# Which of the films with (010) faces that contain oxygen has the required electron affinity?

We are given 12 films with (010) faces that contain oxygen and wish to find one whose electron affinity lies within 0.10 eV of 6.50 eV. The electron affinity is computed for a single candidate at a time, with PBE in GPAW. The following table lists the band gap of the candidates, as found in earlier calculations.

| candidate | crystal structure | film | band gap (eV) |
|---|---|---|---|
| AlInO3(010) | Cc | 12.3 Å | 2.089 |
| Ta2O5(010) | Pmmn | 6.6 Å | 1.916 |
| HfSn3O8(010) | Cmmm | 10.3 Å | 1.136 |
| MgZn2O3(010) | Imm2 | 14.7 Å | 1.581 |
| Zn2CdO3(010) | Imm2 | 5.1 Å | 1.270 |
| ZrHfO4(010) | P2_1/c | 9.8 Å | 4.053 |
| GeSnO4(010) | P2_1/c | 9.9 Å | 0.993 |
| Zr3HfO8(010) | Immm | 10.4 Å | 2.553 |
| MgTiCu2O4(010) | C2/m | 6.1 Å | 1.555 |
| MgTi2O5(010) | Cmcm | 9.8 Å | 2.469 |
| GeO2(010) | Pbcn | 13.5 Å | 1.282 |
| TiSnPb2O6(010) | Amm2 | 16.0 Å | 2.054 |

Among films with (010) faces that contain oxygen, a larger band gap has mostly gone with a smaller electron affinity in earlier results, and this guides which candidate to try.

Take ZrHfO4(010) first. Its calculated electron affinity is 3.57 eV. To bring the value up, we move to Ta2O5(010), whose band gap of 1.916 eV is smaller. Its result is 3.69 eV. The target has not been reached, and so the next choice is HfSn3O8(010), with a smaller band gap (1.136 eV). This gives 5.98 eV. The result is below the target. The next candidate should have a smaller band gap, and GeSnO4(010), at 0.993 eV, gives 6.56 eV. That matches the target of 6.50 eV, so this crystal is the one sought.